At what share of Ir replaced by Se does IrO2 (rutile) reach a lattice parameter c of 3.1545 Å, to within 0.0008 Å? To find out, we run PBEsol calculations in the unnamed plane-wave code at several settings. Calculations are possible at 0, 6.25, 12.5 and 25 %, and at no other settings.

To begin, we calculate at 6.25 %. The result is 3.1586 Å. Too high so far. A second run at 25 % will show which direction to take, and it gives 3.1694 Å. That moved away from the target. We go the other way, to 0 %, and get 3.1540 Å. This is within the tolerance of the target, so the search stops here. An interpolation between the calculated points puts exactly 3.1545 Å at around 0.68 %.